Which strain along [0001] under uniaxial stress gives MnCoO3 (R-3) a volume per atom of 9.206 Å³, within 0.010 Å³? This is determined with PBEsol in VASP. Calculations can be run at -3, -1.5, 0, +1.5 and +3 % only.

First run at +1.5 %: 9.179 Å³.

So far the result is too low, and because stretching a crystal usually gives it more volume, the search moves to +3 %: 9.230 Å³.

The search ends without a match. The results for +1.5 % and +3 %, which are neighbours, bracket 9.206 Å³, yet both fall outside the tolerance. The closest is +3 % at 9.230 Å³, and linear interpolation puts the target near +2.3 %.